The electron affinity of films with (110) faces and the search for a given value

Using PBE+D3(BJ) in VASP 6.6.1, I calculated the electron affinity for one candidate at a time, to find which of 11 films with (110) faces reaches 3.915 eV within 0.200 eV. Before these calculations, the structures were relaxed with PBEsol. The table below lists the band gap of each candidate, as known from earlier calculations.

| candidate | crystal structure | film | band gap (eV) |
|---|---|---|---|
| BP(110) | zinc blende | 14.4 Å | 0.3 |
| Sn2SeS3(110) | Imm2 | 5.2 Å | 1.1 |
| ZnTe(110) | zinc blende | 19.3 Å | 1.6 |
| GeSn(110) | zinc blende | 10.8 Å, H-capped | 0.5 |
| GeO2(110) | rutile | 15.7 Å | 1.5 |
| MgZnO2(110) | P4/mmm | 10.6 Å | 1.3 |
| KF(110) | rock salt | 9.4 Å | 4.7 |
| AgAsPI(110) | Pmm2 | 5.5 Å | 0.4 |
| InP(110) | zinc blende | 12.5 Å | 1.1 |
| C(110) | diamond | 16.4 Å, H-capped | 2.0 |
| BeO(110) | P4_2/mnm | 11.4 Å | 1.6 |

In earlier results for films with (110) faces, the band gaps and electron affinities mostly move in opposite directions, a larger band gap going with a smaller electron affinity. I used this when choosing among the candidates. The search began with ZnTe(110), which gave 3.498 eV. As the value was too low, I moved to MgZnO2(110), whose band gap of 1.3 eV is smaller. It gave 3.157 eV. Against the rule of thumb, MgZnO2(110) took the value away from the target, which shows that the band gap is not all that counts. The search continued from there. To bring the value up, the next crystal needed a smaller band gap. I took GeSn(110), with 0.5 eV, and the result was 3.889 eV. This crystal is therefore the one sought, found after three runs.